Here I looked for the biaxial strain in the (0001) plane that gives TiMoN2 (P3m1) a density of 7.266 g/cm³, allowing a deviation of 0.020 g/cm³. All runs used PBE in VASP 6.6.1. Keep in mind that we can only run the calculations at -3, -2, -1 and 0 %, so the answer has to be one of those settings.

A first run at -3 % gives 7.503 g/cm³. The current result is too high, and stretching a crystal usually lowers its density. Putting those two together, the next setting to try was -2 %. It gave 7.388 g/cm³.

Drawing a straight line through the last two results puts the target at roughly -0.9 %. The closest setting I could use is -1 %, and it gives 7.276 g/cm³. This result is within the tolerance, which ends the search.